# Tuning the band gap of CaZr2PbO6 (Amm2) by pressure

We want to find the pressure at which CaZr2PbO6 (Amm2) has a band gap of 2.865 eV, to within 0.010 eV. The calculations are done with PBEsol in SIESTA 5.4.2. No settings other than 0, 4, 8 and 16 GPa can be used for a run.

The starting point is 8 GPa, with a result of 2.953 eV. That is too high. With one run we cannot tell which way to go, so a second run is made at 4 GPa. It gives 2.994 eV. A straight line through the two latest points gives about 16.6 GPa. We run the nearest available setting, 16 GPa, and get 2.866 eV. This lies within the tolerance around the target of 2.865 eV, so the search ends after three runs.

The following table summarises the runs in the sequence in which they were performed.

```
pressure (GPa)  band gap (eV)
8                       2.953
4                       2.994
16                      2.866
```